**Finding the pressure that gives TaNbO5 (Pm) a target density**

The question here is at which pressure the density of TaNbO5 (Pm) reaches 6.184 g/cm³, within 0.030 g/cm³, and we answer it with PET-OMAD-S calculations in UPET. The settings open to us are 0, 2.5, 5 and 10 GPa, and no runs are possible in between.

The first run, at 0 GPa, gives 6.095 g/cm³.

Our current value is too low. Physics points the way here: pressure raises the density. Following that, we moved to 2.5 GPa and obtained 6.170 g/cm³. This meets the tolerance, and the search is finished.